**Zn3TeSeS (Imm2): solving for the strain along [010] under uniaxial stress at a wanted density**

Question: at what strain along [010] under uniaxial stress does the density of Zn3TeSeS (Imm2) reach 5.074 g/cm³, within 0.006 g/cm³? I answered this with r2SCAN calculations in VASP 6.6.1. There are no runs outside -3, -1.5, 0, +1.5 and +3 %, so intermediate settings cannot be checked.

Starting at 0 % gives 5.134 g/cm³.

The value so far is too high. Since stretching a crystal usually lowers its density, the next setting to try is +3 %, which gives 5.073 g/cm³.

This meets the target within the tolerance. Total: two runs.

For exactly 5.074 g/cm³, interpolation between the runs gives about +2.95 %.